# Selecting from crystals of space group I4mm that contain nitrogen on the basis of mean nearest-neighbour distance

One at a time, 12 crystals of space group I4mm that contain nitrogen are calculated with PET-OMAD-S in UPET 0.3.1 until one shows a mean nearest-neighbour distance of 2.213 Å, within 0.008 Å. Each candidate's mean atomic mass is known beforehand and appears in the table below.

<table>
<tr><th>candidate</th><th>mean atomic mass (u)</th></tr>
<tr><td>Sc3AlInN5</td><td>35</td></tr>
<tr><td>Zr2HfNb2N5</td><td>62</td></tr>
<tr><td>Sc3GaInN5</td><td>39</td></tr>
<tr><td>YScBN3</td><td>31</td></tr>
<tr><td>ZrTiMoN3</td><td>46</td></tr>
<tr><td>Zr3Hf3SiN7</td><td>67</td></tr>
<tr><td>NaYZnN2</td><td>41</td></tr>
<tr><td>ZrTiVN3</td><td>39</td></tr>
<tr><td>Zr2Hf2TiN5</td><td>66</td></tr>
<tr><td>Ta2Nb5WC2N6</td><td>70</td></tr>
<tr><td>Sc4GaIn2N7</td><td>41</td></tr>
<tr><td>ZrTi2N2O</td><td>38</td></tr>
</table>

Earlier results for crystals of space group I4mm that contain nitrogen show that those with a higher mean atomic mass mostly have a larger mean nearest-neighbour distance, which guides the choice among these candidates.

To begin with, Sc4GaIn2N7 is calculated and yields 2.173 Å.

Since the result is too low, the next candidate has a higher mean atomic mass. This is ZrTiMoN3, at 46 u, and it gives 2.106 Å.

With ZrTiMoN3, the result moved further from the target, against the guide, so the mean atomic mass alone does not settle the matter. The search goes on. With the result below the target, Zr2HfNb2N5 is chosen for its higher mean atomic mass of 62 u. It gives 2.214 Å.

Since this is within the tolerance of the target value, this crystal is the one that was looked for, found after three runs.